### The density of states near the Fermi level of films that contain tungsten: a screening

The task: among 11 films that contain tungsten, find a crystal with a density of states near the Fermi level of 1.33 states/eV per atom, within 0.04 states/eV per atom. VASP with r2SCAN calculates one candidate after another. We know the mean nearest-neighbour distance of each candidate from earlier calculations, and the table shows these values.

| candidate | crystal structure | film | mean nearest-neighbour distance (Å) |
|---|---|---|---|
| WSi2(110) | I4/mmm | 9.1 Å | 2.5166 |
| TiW(100) | Cmmm | 9.4 Å | 2.6684 |
| Cs2WCl6(110) | Fm-3m | 14.3 Å | 2.6468 |
| W2B(101) | I4/mcm | 3.6 Å | 2.1806 |
| TaW2Mo2(100) | C2/m | 6.5 Å | 2.6401 |
| ReW2(001) | Fmmm | 13.3 Å | 2.6681 |
| WB2(10-10) | P6_3/mmc | 7.6 Å | 1.8899 |
| NbWSi2Ge2(100) | C2/m | 16.3 Å | 2.6123 |
| W6C5(110) | C2/m | 8.7 Å | 2.0220 |
| WP(001) | Pnma | 9.3 Å | 2.4456 |
| TiWO4(100) | Pmn2_1 | 8.5 Å | 1.8837 |

Earlier results for films that contain tungsten guide the search. In these crystals, the density of states near the Fermi level is mostly higher when the mean nearest-neighbour distance is larger.

1. A first calculation for WSi2(110) yields 0.42 states/eV per atom.
2. A larger mean nearest-neighbour distance should raise the value, so we try TiW(100) (2.6684 Å) and find 1.35 states/eV per atom.

That matches the target of 1.33 states/eV per atom, and the search stops after two runs.